The question is which of 9 crystals that contain indium has an elastic constant C12 of 31 GPa, within 4 GPa. The elastic constant C12 is calculated with MACE-MPA-0 in MACE 0.3.16, one candidate at a time.

Each candidate has a known volume per atom from previous calculations. The table shows these values.

| candidate | structure | volume per atom (Å³) |
|---|---|---|
| In2Fe3Mo3 | R-3m | 15.186 |
| InCoAgPd3 | P3m1 | 16.142 |
| Al2In3Sb4P | R3m | 31.383 |
| Ga2In5As7 | R3m | 28.109 |
| LaIn3 | Cu3Au type | 27.528 |
| In2AuSn | P-6m2 | 25.136 |
| InPd | CsCl type | 17.835 |
| InPt3 | Cu3Au type | 16.685 |
| Ga4InN5 | I-4 | 12.412 |

For crystals that contain indium, earlier data link volume per atom and elastic constant C12 in opposite directions. A larger volume per atom mostly comes with a lower elastic constant C12. The search follows this link.

The first crystal tried is InPt3, with an elastic constant C12 of 162 GPa.

This lies above the target. Next is Al2In3Sb4P, whose volume per atom is larger, at 31.383 Å³. Its result is 33 GPa.

This matches the target of 31 GPa within the tolerance. The search ends with this crystal.